Tuning the transverse strain of In5As2P3 (Cm) by strain along [010] under uniaxial stress

Using PBEsol in VASP, I searched for the strain along [010] under uniaxial stress at which In5As2P3 (Cm) has a transverse strain of 0.7 %, within 0.1 %. Calculations are possible at -2.4, -1.2, +1.2 and +2.4 % only, and at no other setting.

At -1.2 %, the first run gives 0.3 %.

The current value is too low. From physics, a crystal that is stretched in one direction usually shrinks across it. The next setting is therefore -2.4 %, and there the value is 0.7 %.

With this result the search is finished, after two runs in total.